The task is to find, among 10 sheets that contain antimony, one with an energy above the bulk of 0.769 J/m² within 0.010 J/m². Each candidate is calculated in turn with PET-OMAD-S+D3(BJ) in UPET.

For each candidate, earlier calculations provide the mean nearest-neighbour distance:

```
candidate,form,mean nearest-neighbour distance (Å)
BiSbTe2S,3 layers,2.90
BiSbS3,single layer,2.69
BiSbTeSe2,2 layers,2.85
BiSb5Te6Se3,single layer,2.95
ScSbTeSe2,3 layers,2.76
BiSbSe3,2 layers,2.83
Sb2Te3,single layer,2.99
Sb2TeSeS,single layer,2.79
Sb2S3,3 layers,2.68
Bi2Sb4Te9,2 layers,3.00
```

For sheets that contain antimony, earlier results suggest that a larger mean nearest-neighbour distance mostly comes with a higher energy above the bulk. The candidates are picked with this in mind.

Starting with BiSbSe3, the result is 0.678 J/m².

Since the value is too low, the search moves to a larger mean nearest-neighbour distance. The choice is BiSbTe2S (2.90 Å), which gives 0.917 J/m².

Next comes BiSbTeSe2, whose mean nearest-neighbour distance of 2.85 Å is nearest to 2.86 Å, where a straight line through the last two results reaches the target. It gives 0.699 J/m².

Based on the results so far and the search rule, the mean nearest-neighbour distance of the wanted crystal should lie between 2.85 Å and 2.90 Å. None of the untried candidates has a value there, so the search stops without a result. The closest value, 0.699 J/m², belongs to BiSbTeSe2.